The formation energy is calculated with LDA in Quantum ESPRESSO 7.5 for one candidate at a time, until one of 11 crystals that contain barium gives -2.706 eV/atom within 0.100 eV/atom.

The mean atomic mass, already known for each candidate, is listed below.

```
candidate             mean atomic mass (u)
CsBa2 (P6_3/mmc)                       136
BaZrSnPbO6 (Pmm2)                       65
Ba2NCl (R-3m)                           81
Ba2GaFeO4F2 (I4/mmm)                    50
BaAlGe (P-6m2)                          79
Ba2LaRu3O9 (P-3m1)                      57
BaSrTi2O6 (Fm-3m)                       42
BaSi2 (P6/mmm)                          64
Ba2LaAl3O9 (P-3m1)                      43
BaSrCuBrO2 (R3m)                        67
BaZr2PbO6 (Amm2)                        62
```

Earlier results for crystals that contain barium show that those with a higher mean atomic mass mostly have a higher formation energy. This is used to guide the choice of candidates.

The first candidate is BaSrTi2O6, with a formation energy of -3.541 eV/atom. Since the value is too low, Ba2LaRu3O9 is calculated next for its higher mean atomic mass of 57 u. The result is -2.238 eV/atom. A straight line through the last two results puts the target at a mean atomic mass of about 52 u. Ba2GaFeO4F2 comes nearest among those left (50 u) and gives -2.677 eV/atom. The search ends with Ba2GaFeO4F2, whose value of -2.677 eV/atom meets the target of -2.706 eV/atom after three runs.